For GaAl3N4 (Cm), the question is which biaxial strain in the (001) plane brings the minimum direct gap to 3.515 eV within 0.007 eV. Calculations with PBEsol in VASP were used to find out. The calculations were limited to the settings -1.5, -1, -0.5 and 0 %. Any answer therefore refers to one of these values rather than to a point in between.

Starting at 0 % gives a value of 3.456 eV. The first run used the setting at one end of the available range, and the value it gave was too low. This meant that only the settings on one side of it were left to try, so the next run used −0.5 %, which gave 3.500 eV.

The change was in the right direction but too small, so a run was made further along at −1 %, giving 3.536 eV. Although 3.515 eV falls between the results for the adjacent settings −1 % and −0.5 %, neither result is within the tolerance, so no suitable setting was found. The best available is −0.5 %, which gives 3.500 eV. A linear estimate between the two places the target at about −0.71 %.